**Finding the biaxial strain in the (111) plane that gives LiF (rock salt) the wanted mean nearest-neighbour distance**

We want the biaxial strain in the (111) plane that brings the mean nearest-neighbour distance of LiF (rock salt) to 2.0281 Å, allowing 0.0020 Å either way. Calculations with WC in GPAW settle this. The settings we can compute are limited to -2, -1, 0, +1 and +2 %.

To begin with, we calculate at −1 % and get 2.0170 Å.

With the value too low at this point, the physics helps: stretching a crystal usually moves its atoms apart. Following that, the next setting is +1 %, which gave 2.0377 Å.

Drawing a straight line through the last two results puts the target at about +0.1 %. We run at 0 %, the closest setting available, and get 2.0271 Å.

That falls within the tolerance, which finishes the search after three runs.